Among 11 films that contain tin, we seek one with a work function of 4.051 eV, allowing a deviation of 0.050 eV. Each candidate is calculated separately with PBE, using Quantum ESPRESSO. The following table lists the candidates together with their mean nearest-neighbour distance, which earlier calculations had already provided.

| candidate | crystal structure | film | mean nearest-neighbour distance (Å) |
|---|---|---|---|
| SnPbBi2(11-20) | P3m1 | 5.1 Å | 3.00 |
| Zr2NiPtSn2(11-20) | R3m | 8.9 Å | 2.61 |
| WSn2(0001) | P6_222 | 12.5 Å | 2.80 |
| Ti3Sn3Se2O10(010) | – | 10 Å, Se at the surface | 2.07 |
| SiGeSn3C3(11-20) | R3m | 3.6 Å | 1.93 |
| Ag3Sn(100) | Pmmn | 4.9 Å | 2.99 |
| InSn4(001) | – | 8 Å, In at the surface | 3.06 |
| AuPdSn2(11-20) | P-3m1 | 8.4 Å | 2.75 |
| SrSnN2(100) | P4/nmm | 6.0 Å | 2.19 |
| Ca2Sn(001) | Pnma | 9.6 Å | 3.20 |
| Y2AlGe2Sn(100) | C2/m | 10.4 Å | 2.86 |

Since earlier results for films that contain tin show that those with a larger mean nearest-neighbour distance mostly have a smaller work function, the mean nearest-neighbour distance served as a guide in choosing the next candidate.

1. Calculating Ca2Sn(001) first yields a work function of 3.094 eV.
2. The result is too low. A crystal with a smaller mean nearest-neighbour distance is chosen next, namely Zr2NiPtSn2(11-20), with 2.61 Å, and the calculation gives 4.041 eV.

With this the search ended, since this crystal meets the target of 4.051 eV, after two runs in total.